SevenNet-0 calculations in SevenNet are used to find the biaxial strain in the (111) plane at which the volume per atom of Zr4Co7Ge6 (Im-3m) equals 14.89 Å³ to within 0.03 Å³. Runs are available at 0, +1.2, +2.4 and +3.6 % and at no other settings.

Starting at 0 %, we get a result of 14.49 Å³.
The value obtained so far is too low. Since stretching a crystal usually gives it more volume, the next run uses +2.4 %, which gives 14.88 Å³.
That is within the tolerance, and the search stops here, after two runs in total.